### Finding a match for a given density of states near the Fermi level in films with (001) faces that contain palladium

Which of these 10 films with (001) faces that contain palladium has a density of states near the Fermi level of 1.56 states/eV per atom, within 0.05 states/eV per atom? We calculate the density of states near the Fermi level one candidate at a time, using PBEsol in the unnamed plane-wave code. The candidates and their mean nearest-neighbour distance, as found in earlier calculations, are as follows.

<table>
<tr><th>candidate</th><th>crystal structure</th><th>film</th><th>mean nearest-neighbour distance (Å)</th></tr>
<tr><td>AlPd16Si(001)</td><td>–</td><td>8 Å, Si at the surface</td><td>2.552</td></tr>
<tr><td>Ni4PdSi5(001)</td><td>–</td><td>14 Å, Pd at the surface</td><td>2.274</td></tr>
<tr><td>Pd(001)</td><td>fcc</td><td>11.6 Å</td><td>2.724</td></tr>
<tr><td>PdGe(001)</td><td>Pnma</td><td>12.4 Å</td><td>2.485</td></tr>
<tr><td>PdSe2(001)</td><td>Pa-3</td><td>12.7 Å</td><td>2.459</td></tr>
<tr><td>NiPdGe(001)</td><td>P4/nmm</td><td>18.6 Å</td><td>2.405</td></tr>
<tr><td>AlPd4Si3(001)</td><td>–</td><td>12 Å, Al at the surface</td><td>2.419</td></tr>
<tr><td>Mn4Fe9Pd2(001)</td><td>–</td><td>13 Å, Pd at the surface</td><td>2.414</td></tr>
<tr><td>PdPtSiGe(001)</td><td>P2_1/m</td><td>18.2 Å</td><td>2.435</td></tr>
<tr><td>Cu3Pd(001)</td><td>–</td><td>14 Å, Pd at the surface</td><td>2.516</td></tr>
</table>

Guide for the choice: among films with (001) faces that contain palladium, a larger mean nearest-neighbour distance has mostly come with a higher density of states near the Fermi level in earlier results.

PdGe(001) is calculated first and gives 0.43 states/eV per atom. Below target. Next candidate: AlPd16Si(001), whose mean nearest-neighbour distance is larger at 2.552 Å. Result: 1.22 states/eV per atom. Too low. Next is a crystal with a larger mean nearest-neighbour distance: Pd(001), at 2.724 Å. It gives 2.08 states/eV per atom. The search ends here without a match. The expected mean nearest-neighbour distance lies between 2.552 Å and 2.724 Å. This follows from the data collected and the rule used to pick candidates. The untried candidates all lie outside this range. AlPd16Si(001) came closest, with 1.22 states/eV per atom.